## Finding a wanted linear thermal expansion coefficient at 300 K among crystals that contain silver

Using UPET with PET-OMAD-S, we go through 12 crystals that contain silver, one at a time, to find a linear thermal expansion coefficient at 300 K of 11 ×10⁻⁶/K within 1 ×10⁻⁶/K. Earlier work has given us the bulk modulus for all candidates, shown in the following table.

| candidate | bulk modulus (GPa) |
|---|---|
| Ag2F (CdI2 type) | 102.4 |
| LiAg (I4_1/amd) | 51.4 |
| Ca2AgPd2 (Immm) | 69.8 |
| Al2CuAg (P-6m2) | 104.8 |
| AgAu3 (Cu3Au type) | 145.2 |
| ScAg4 (I4/m) | 108.8 |
| Ag3Pb (Cu3Au type) | 77.1 |
| AgMo3 (Cu3Au type) | 231.1 |
| Sc4Ag3Rh (Im-3m) | 99.2 |
| AlCuAg (half-Heusler) | 94.2 |
| AgPt (P-3m1) | 181.6 |
| MgAlAg2 (Heusler) | 84.6 |

We let earlier results for crystals that contain silver guide the choice. In those, the ones with a higher bulk modulus mostly have a smaller linear thermal expansion coefficient at 300 K.

The first candidate is MgAlAg2, with a linear thermal expansion coefficient at 300 K of 22 ×10⁻⁶/K. Since the result is above the target, we pick a crystal with a higher bulk modulus, namely AgAu3 (145.2 GPa). It gives 16 ×10⁻⁶/K. Drawing a straight line through the two latest results suggests a bulk modulus of about 195.7 GPa. The closest remaining candidate is AgPt (181.6 GPa), which gives 11 ×10⁻⁶/K. That lies close enough to 11 ×10⁻⁶/K, so this is the crystal the search was meant to find.